## Finding the share of Zr replaced by Hf at which La2Zr2O7 (Fd-3m) reaches a target band gap

Target: a band gap of 4.70 eV ± 0.01 eV for La2Zr2O7 (Fd-3m). Runs with r2SCAN in the unnamed plane-wave code vary the share of Zr replaced by Hf until the target is met. Runs are possible only at 0, 25, 50, 75 and 100 %.

At 50 %, the first result is 4.63 eV. The value lies below the target, and a single point gives no direction. We therefore try 25 % and get 4.58 eV. A straight line through the last two runs reaches the target near 85 %. The nearest available setting is 75 %, which gives 4.70 eV. The value falls within the tolerance. No further run is needed.

The table below lists all runs in the order in which they were made.

```
share replaced (%)  band gap (eV)
50                           4.63
25                           4.58
75                           4.70
```